This section describes a search over 10 crystals of three elements. The target is a formation energy of -0.473 eV/atom, with a tolerance of 0.060 eV/atom, and each formation energy is computed with PBE+U in VASP 6.6.1, one candidate at a time. From earlier calculations, the volume per atom of each candidate is already known. The values are listed below.

```json
[
  {"candidate": "MnHg4O5 (P3m1)", "volume per atom (Å³)": 17.64},
  {"candidate": "Gd4Co7Ge6 (Im-3m)", "volume per atom (Å³)": 16.23},
  {"candidate": "EuGaBi4 (Pnma)", "volume per atom (Å³)": 33.49},
  {"candidate": "BaMn3O7 (Pmmn)", "volume per atom (Å³)": 15.29},
  {"candidate": "BaMn3O6 (C2/m)", "volume per atom (Å³)": 12.26},
  {"candidate": "Mn2GeO5 (Cmc2_1)", "volume per atom (Å³)": 10.92},
  {"candidate": "Eu12Pd6Ge (Im-3)", "volume per atom (Å³)": 31.84},
  {"candidate": "GdCo3Si2 (Imma)", "volume per atom (Å³)": 13.77},
  {"candidate": "CoNi5O8 (F-43m)", "volume per atom (Å³)": 10.08},
  {"candidate": "V3AuO8 (P2_1/m)", "volume per atom (Å³)": 13.05}
]
```

To choose among the candidates, we relied on a trend seen in earlier results for crystals of three elements: a larger volume per atom mostly comes with a higher formation energy.

The first candidate is BaMn3O7, and its formation energy comes out as -1.876 eV/atom.

Since the value is too low, the next choice is Eu12Pd6Ge, with a larger volume per atom of 31.84 Å³. Its result is -0.468 eV/atom.

This is the crystal we were looking for, so the search ends here.